Question: at which biaxial strain in the (0001) plane does the bulk modulus of AlInAs2 (R3m) reach 55.7 GPa, within 0.6 GPa? Calculations with PBEsol in Quantum ESPRESSO 7.5 are used to answer it. Only the settings -1, 0, +1 and +2 % are accessible to the calculations.

A first calculation at +1 % gives 59.2 GPa. Above target. To find the direction, the next run is made at 0 %, which gives 63.3 GPa.

A straight line through the last two runs reaches the target at about +1.9 %. The nearest available setting is +2 %, which gives 55.3 GPa. That lies within the tolerance, so no further run is needed. Total: three runs.

The following table records each run in the sequence in which it was performed.

```
strain (%)  bulk modulus (GPa)
1                         59.2
0                         63.3
2                         55.3
```